Finding the share of Sb replaced by Bi that gives Li3Sb (Fm-3m) a chosen lattice parameter c

At what share of Sb replaced by Bi does the lattice parameter c of Li3Sb (Fm-3m) come to 6.5168 Å, give or take 0.0100 Å? This search answers the question with PBEsol calculations run in VASP. Runs are available at 0, 33.3, 66.7 and 100 % and at no other settings.

Starting at 33.3 %, we get a result of 6.5369 Å.

That is above the target. To learn which way to go we need a second point, and at 0 % the result is 6.4852 Å. The target of 6.5168 Å is bracketed by the results of the adjacent settings 0 % and 33.3 %, and neither result lies within the tolerance. This ends the search without a match. The best available is 33.3 %, with 6.5369 Å, while a straight line between the two results gives about 20 % as the setting that would reach the target.